Finding the biaxial strain in the (001) plane at which Hf4Ti4Si5 (Cmmm) reaches a target density of states near the Fermi level

We look for the biaxial strain in the (001) plane that brings the density of states near the Fermi level of Hf4Ti4Si5 (Cmmm) to 0.799 states/eV per atom (tolerance 0.009 states/eV per atom), using PBE in GPAW 26.7.0. Runs are possible only at -1.5, 0, +1.5 and +3 %.

At +3 %, the first result is 0.984 states/eV per atom. The opening run takes an extreme setting. Its value comes out too high, so only the settings on one side stay in play. Next is +1.5 %, which gives 0.903 states/eV per atom. The last two runs, joined by a straight line, point to about −0.4 %. The next run, at 0 %, the nearest available setting, gives 0.843 states/eV per atom. A straight line through the last two results puts the target at roughly −1.1 %. At −1.5 %, the nearest setting available, the value is 0.801 states/eV per atom. The result is close enough to the target of 0.799 states/eV per atom. The search stops here.